The aim is to find, among 10 crystals that contain iron, a crystal with a volume per atom of 17.443 Å³ within 0.300 Å³. Candidates are calculated one after another with PBEsol in CP2K. For every candidate, the mean atomic mass is known in advance and given below.

```
candidate             mean atomic mass (u)
Fe3Pt (Cu3Au type)                   90.65
BaFe2As2 (I4/mmm)                    79.77
Ba2FePbO6 (Fm-3m)                    63.37
FeSe2 (Pnnm)                         71.26
FeNiSi4 (P4/mmm)                     37.81
FeSb2 (Pnnm)                         99.79
FeCo2PdB4 (Pm)                       40.42
FeNiSe2 (P-3m1)                      68.12
CaFe4Sb12 (Im-3)                    101.45
VFeBi (half-Heusler)                105.26
```

For crystals that contain iron, earlier results suggest that the mean atomic mass and the volume per atom tend to rise together. Candidates with a higher mean atomic mass are therefore expected to have a larger volume per atom. The first candidate is FeCo2PdB4, and its volume per atom comes out as 8.215 Å³. Too low. A higher mean atomic mass should help, so Fe3Pt (90.65 u) comes next and yields 12.568 Å³. To bring the value up, the search moves to a higher mean atomic mass. With 105.26 u, VFeBi is chosen, and it gives 17.256 Å³. This is the crystal that was sought, and no further candidates need to be checked.